Selecting from crystals that contain iodine by bulk modulus

The question here is which of 11 crystals that contain iodine has a bulk modulus of 14.42 GPa, within 1.00 GPa. The bulk modulus was calculated with MACE-MPA-0+D3(BJ) in MACE, for one candidate at a time. Below, the candidates are listed together with their volume per atom from earlier calculations.

| candidate | volume per atom (Å³) |
|---|---|
| ZrIN (Pmmn) | 23.76 |
| NiIBr (R3m) | 25.79 |
| BiSbI6 (R3) | 40.83 |
| InAgI2Br2 (P2/m) | 31.47 |
| Cd2PbI6 (R3m) | 37.09 |
| AgBiSbI (R3m) | 31.23 |
| Zn2PI (P3m1) | 25.34 |
| Ba2C2S2IN2Cl (Pm) | 25.96 |
| AgI (wurtzite) | 34.46 |
| AgBiAsI (R3m) | 27.77 |
| AgBiPI (R3m) | 26.10 |

Earlier results for crystals that contain iodine show that those with a larger volume per atom mostly have a lower bulk modulus. We use this to guide the choice of candidates.

1. A first calculation for Zn2PI gives 39.46 GPa.
2. Since the result is too high, we moved to a larger volume per atom and calculated AgI (34.46 Å³), obtaining 30.06 GPa.
3. This is above the target, so we turned to BiSbI6, whose volume per atom of 40.83 Å³ is larger. Its result is 9.31 GPa.
4. This is too low, so the next candidate should have a smaller volume per atom. We chose Cd2PbI6, with a volume per atom of 37.09 Å³, which gives 14.57 GPa.

This crystal therefore meets the requirement, and no further candidates need to be calculated.